**Identifying a crystal among films that contain gallium with a required minimum direct gap**

The aim is to find, among 13 films that contain gallium, a crystal whose minimum direct gap is 1.175 eV to within 0.070 eV. Candidates are calculated one after another using PBEsol in the unnamed code.

The mean nearest-neighbour distance of each candidate is known from earlier calculations and is listed below.

```
candidate           crystal structure    film  mean nearest-neighbour distance (Å)
AlGa4Sb5(11-20)                   R3m   4.3 Å                                2.607
GaAs(11-20)                  wurtzite  10.0 Å                                2.429
GaInF6(11-20)                     R-3   7.8 Å                                1.880
GaIn3P4(010)                       Cm   8.2 Å                                2.434
AlGa2In3As3P3(010)                 Cm  12.2 Å                                2.435
GaInO3(0001)                      R-3   9.4 Å                                1.984
GaInTe5(100)                      I-4   7.9 Å                                2.669
AlGa4As5(11-20)                   R3m   4.0 Å                                2.394
Ga3AlAs4(11-20)                   R3m   4.0 Å                                2.394
SrAlGaSe4(101)                 P4/nbm   7.2 Å                                2.438
GaAlN2(11-20)                     R3m   4.7 Å                                1.836
GaInS3(11-20)                     R3c   6.4 Å                                2.322
TaGaO4(001)                      P2/c   7.4 Å                                1.896
```

In earlier results for films that contain gallium, the mean nearest-neighbour distance and the minimum direct gap mostly move in opposite directions, so that a larger mean nearest-neighbour distance tends to accompany a smaller minimum direct gap. This informs the choice of candidate.

For the first candidate, GaInS3(11-20), the minimum direct gap comes out as 1.324 eV. The result is too high, so a crystal with a larger mean nearest-neighbour distance is taken next: AlGa4As5(11-20), with a mean nearest-neighbour distance of 2.394 Å. It gives 1.750 eV. The value for AlGa4As5(11-20) runs counter to the rule of thumb, moving away from the target. Mean nearest-neighbour distance is therefore not the sole guide, and further candidates are considered. Being too high, the last result points to a larger mean nearest-neighbour distance. AlGa4Sb5(11-20), with 2.607 Å, is calculated next and gives 1.277 eV. A straight line through the last two results puts the target at a mean nearest-neighbour distance of about 2.653 Å. Of the remaining candidates, GaInTe5(100) comes closest (2.669 Å), and it gives 1.198 eV. This candidate satisfies the target within the tolerance, which completes the search after four runs.